At which pressure does the lattice parameter c of Mg2SeS (P3m1) reach 6.57 Å, within 0.01 Å? Calculations with PBEsol in SIESTA answer this. Results can be obtained at 0, 1, 2 and 4 GPa only.

The search starts at 0 GPa. The result is 6.63 Å.

So far the value is too high. It is known that pressure usually shortens the lattice parameters. This points to 1 GPa as the next setting. The result is 6.57 Å.

This meets the target of 6.57 Å. The search took two runs.